The task is to find, among 11 cadmium-doped crystals, a crystal whose substitution energy is 2.478 eV. A deviation of 0.100 eV is allowed. The calculations use PET-OMat-S in UPET, one crystal after another. The table lists the distance to the site's neighbours for each candidate. These values come from earlier calculations.

| candidate | crystal structure | defect | mean distance to neighbours (Å) |
|---|---|---|---|
| Ca2SnO4 | Pbam | Cd-doped, cell of 28 atoms | 2.263 |
| Mg2AlAgTe4 | I-42m | Cd-doped, cell of 40 atoms | 2.839 |
| Ga5InBAs7 | R3m | Cd-doped, cell of 56 atoms | 2.597 |
| AlIr | P3m1 | Cd-doped, −3% biaxial strain in the (0001) plane, cell of 32 atoms | 2.756 |
| Li3Mg3Ag2 | Amm2 | Cd-doped, cell of 32 atoms | 2.993 |
| NaLiTa2O6 | R3 | Cd-doped, cell of 40 atoms | 2.403 |
| LaZnHg2 | Heusler | Cd-doped, cell of 32 atoms | 3.210 |
| CaLiSn | P-6m2 | Cd-doped, cell of 36 atoms | 2.909 |
| LuAl3 | P6_3/mmc | Cd-doped, cell of 24 atoms | 3.017 |
| Ba3In2O5F2 | I4/mmm | Cd-doped, cell of 24 atoms | 2.194 |
| Ga5In2P7 | Imm2 | Cd-doped, cell of 28 atoms | 2.545 |

Earlier results for cadmium-doped crystals show that those with a larger distance to the site's neighbours mostly have a lower substitution energy. We use this to choose the next candidate.

Start with Cd-doped AlIr. Its substitution energy is 2.347 eV. Too low. We move to a smaller distance to the site's neighbours and choose Cd-doped Ga5InBAs7 (2.597 Å). This gives 0.456 eV. The value for Cd-doped Ga5InBAs7 went away from the target. The distance to the site's neighbours is clearly not the only factor. The search continues. We are too low. A crystal with a smaller distance to the site's neighbours should help. Cd-doped Ba3In2O5F2 has 2.194 Å and gives 2.485 eV. This is the crystal sought. We found it after three runs.